Crystal selection by maximum zone-centre phonon frequency without LO shift among crystals with the rock-salt structure

Among 9 crystals with the rock-salt structure, a crystal with a maximum zone-centre phonon frequency without LO shift of 432 cm⁻¹ (tolerance 20 cm⁻¹) is sought. Each candidate is calculated separately with rev-vdW-DF2 in CP2K 2026.2. Values of volume per atom for all candidates are available from earlier calculations and are given in the table.

\begin{tabular}{lr}
\hline
candidate & volume per atom (Å³) \\
\hline
VC & 8.948 \\
ScN & 11.359 \\
BaTe & 43.557 \\
YN & 14.685 \\
ZnSe & 19.275 \\
ZrN & 12.138 \\
BaSe & 36.418 \\
LaSe & 28.414 \\
PbTe & 35.968 \\
\hline
\end{tabular}

Earlier results for crystals with the rock-salt structure show that those with a larger volume per atom mostly have a lower maximum zone-centre phonon frequency without LO shift. This guides the choice of candidates.

1. For VC, the first crystal calculated, the maximum zone-centre phonon frequency without LO shift comes out as 547 cm⁻¹.
2. Above target. Selecting a larger volume per atom: YN, volume per atom 14.685 Å³, result 186 cm⁻¹.
3. From a linear estimate, the target corresponds to a volume per atom near 10.776 Å³. ScN, with 11.359 Å³, is the nearest remaining choice and gives 295 cm⁻¹.

The search ends here without a candidate. According to the rule that guided it and the values computed so far, the wanted crystal would have a volume per atom from 8.948 Å³ to 11.359 Å³, and none of the candidates not yet computed lies in that interval. Of the crystals computed, VC came closest, at 547 cm⁻¹.